Tuning the volume per atom of SiC (R3m) by pressure

Which pressure gives SiC (R3m) a volume per atom of 10.085 Å³, to within 0.010 Å³? Calculations with LDA in VASP are used to find out. Consider only 0, 1.5, 3 and 6 GPa, since runs at any other setting are not possible here.

Start with 0 GPa. The result is 10.216 Å³. With the value too high, the next setting is chosen on the side indicated by the fact that pressure lowers the volume per atom. This is 1.5 GPa, and the result is 10.150 Å³. A linear estimate based on the last two runs gives about 3.0 GPa. At 3 GPa, the nearest available setting, the result is 10.086 Å³. The result is within the tolerance of the target value, so no further run is needed. The search took three runs.

For reference, every run is collected in the following table, in order of execution.

```
pressure (GPa),volume per atom (Å³)
0,10.216
1.5,10.150
3,10.086
```